### Finding the biaxial strain in the (010) plane that gives Al4GaInN6 (Cm) its wanted minimum direct gap

At which biaxial strain in the (010) plane does the minimum direct gap of Al4GaInN6 (Cm) reach 2.40 eV, within 0.01 eV? Calculations with PBE in VASP answer this. The available runs use -3, -2, -1 and 0 %, and nothing lies in between.

We start at −2 % and obtain 2.42 eV.

The value is too high, but one run cannot tell us the direction. So we try −3 % and obtain 2.44 eV.

A straight line through the last two runs reaches the target at about −1.0 %. The nearest available setting is −1 %, and it gives 2.39 eV.

The search ends here, since the result matches 2.40 eV within the tolerance.